Finding the pressure that gives CdCoO3 (P4/mmm) a chosen change in volume per atom

The task is to find the pressure at which CdCoO3 (P4/mmm) has a change in volume per atom of -2.188 %. A result within 0.100 % counts. We use PBEsol in VASP. The available settings are 2, 4, 6 and 8 GPa. No values in between can be computed here.

Our starting point is 2 GPa. There the value is -1.138 %. The first run sat at the edge of the available settings. Its result was too high, so every remaining candidate lies on one side. We try 4 GPa and get -2.197 %. This is close enough to the target of -2.188 %. We stop here. If we interpolate between runs, the exact value of -2.188 % falls at about 3.98 GPa.